Question: at which pressure does the lattice parameter a of WMoO6 (P4mm) reach 5.3028 Å, within 0.0020 Å? Answered by calculations with PBE in VASP. Runs can be set up at 0, 1.5, 3, 4.5 and 6 GPa. Intermediate settings are not possible.

The first calculation, at 0 GPa, yields 5.3308 Å. The value is too high. Pressure usually shortens the lattice parameters, so the search moves to 3 GPa, which gives 5.3132 Å. From a linear estimate through the last two points, the target lies at about 4.8 GPa. The nearest setting available is 4.5 GPa, which gives 5.3034 Å. The target was 5.3028 Å, and this result is within tolerance. Done.